Question: which shear strain between [001] and [110] gives GaAl3N4 (P-43m) a mean nearest-neighbour distance of 1.8993 Å, to within 0.0010 Å? Runs with Quantum ESPRESSO 7.5 at the PBEsol level settle it. We can run at 0, +1.8, +3.6 and +5.4 % and at no other setting.

The first run, at 0 %, gives 1.9017 Å.

Since the first run was already at an end of the range and came out too high, all remaining settings lie on one side. +1.8 % is next and gives 1.8961 Å.

No setting meets the target. 0 % and +1.8 % are neighbouring settings whose results bracket 1.8993 Å, but neither is within tolerance. The closest is 0 %, with 1.9017 Å, and a straight line between the two reaches the target at about +0.8 %.